Setting the density of PdPt3Se8 (R-3) through the share of Se replaced by Te

The task is to find the share of Se replaced by Te at which PdPt3Se8 (R-3) has a density of 9.522 g/cm³, within 0.020 g/cm³. I use r2SCAN calculations in the unnamed code for it. Keep in mind that the setup allows 0, 37.5, 62.5, 87.5 and 100 % and nothing else.

My first run is at 0 %. It gives 9.255 g/cm³. A value below the target came from the very first run, which used an extreme setting. Only the settings on the opposite side are left, and 62.5 % is tried next, giving 9.524 g/cm³. That is within the tolerance, and the search stops here.